The question here is at which share of Ga replaced by In the band gap of AlGa2P3 (Imm2) reaches 1.28 eV, within 0.03 eV, and calculations with PBE in CP2K are used to answer it. Only the settings 0, 25, 50, 75 and 100 % are open to calculation, which means that the value in question has to be located within this fixed set.

The search opens with a run at 50 %, which gives 1.44 eV. The value is above the target, and a single run leaves open which way to go. A further run is therefore made at 100 %, with the result 1.15 eV. Drawing a straight line through the last two points, one expects the target near 78 %. The run at 75 %, the nearest setting to this, yields 1.27 eV. The result falls within the tolerance of the target, and the search is complete after three runs.